We now ask which of 11 crystals that contain zinc has a maximum zone-centre phonon frequency without LO shift of 422.9 cm⁻¹, within 20.0 cm⁻¹. The maximum zone-centre phonon frequency without LO shift is calculated with vdW-DF-cx in SIESTA 5.4.2, one candidate at a time.

Earlier calculations provide the bulk modulus of every candidate, which we collect here.

| candidate | bulk modulus (GPa) |
|---|---|
| ZnCoO2 (P-6m2) | 167.28 |
| Zn2IN (P3m1) | 52.18 |
| MgZnSe2 (P3m1) | 51.35 |
| ZnSiN2 (P3m1) | 176.80 |
| Zn2NiCu (Pmmm) | 151.11 |
| ZnPbSeS (R3m) | 70.78 |
| CaZnTe2 (R-3m) | 51.20 |
| ZnGeN2 (R3m) | 156.71 |
| ZnFeO2 (P-6m2) | 162.43 |
| TiZnCu2S4 (I-42m) | 87.13 |
| MgZn4Se2S3 (R3m) | 62.55 |

Earlier results for crystals that contain zinc show that those with a higher bulk modulus mostly have a higher maximum zone-centre phonon frequency without LO shift. We use this to guide the choice of candidates.

For ZnPbSeS, the first crystal we calculate, the maximum zone-centre phonon frequency without LO shift is 221.6 cm⁻¹.

The result is below the target. We therefore choose a candidate with a higher bulk modulus, namely TiZnCu2S4 at 87.13 GPa, and obtain 415.7 cm⁻¹.

This crystal is the one we were looking for, so the search ends here.